The change in volume per atom of 10 point defects in crystals that contain cadmium is calculated one candidate at a time, with LAK in VASP, until one comes within 0.40 % of 2.92 %.

For each candidate, the distance to the site's neighbours has been determined in earlier calculations:

```
candidate   crystal structure                                            defect  mean distance to neighbours (Å)
Mg3Zn2CdO6               P3m1                                           16.7% N                            2.156
CdS               zinc blende                                           12.5% I                            3.006
CdO                 rock salt                                            25% In                            2.412
Cd4Se3S                 P-43m                        Br-doped, cell of 32 atoms                            2.969
Cd3Te2Se                 C222                        Ga-doped, cell of 24 atoms                            2.852
ZnCd2SeS2                Imm2                                            25% In                            2.645
Cd3SeS2                 P-3m1                                            25% Bi                            3.261
CdTe                 wurtzite  25% Mn, +1.6% biaxial strain in the (0001) plane                            2.809
In2CdO4                spinel                                            25% Mg                            2.131
ZnCdO2                   P3m1                        Ga-doped, cell of 36 atoms                            1.883
```

For point defects in crystals that contain cadmium, a larger distance to the site's neighbours has in earlier results usually been accompanied by a larger change in volume per atom. The next candidate was selected accordingly. The search begins with In2CdO4 with 25% Mg, which gives -3.78 %. Since the result is too low, Ga-doped Cd3Te2Se is chosen next for its larger distance to the site's neighbours of 2.852 Å. Its calculated value is -0.29 %. This result is too low, so a crystal with a larger distance to the site's neighbours is taken next: Cd3SeS2 with 25% Bi, with 3.261 Å. It gives 7.95 %. The straight line through the two latest results indicates a distance to the site's neighbours of about 3.011 Å. Among those left, CdS with 12.5% I, at 3.006 Å, is nearest. It yields 7.65 %. The value exceeds the target. The next candidate therefore has a smaller distance to the site's neighbours: Br-doped Cd4Se3S, at 2.969 Å, which gives 2.80 %. As the result lies within the tolerance, the search ended with this crystal.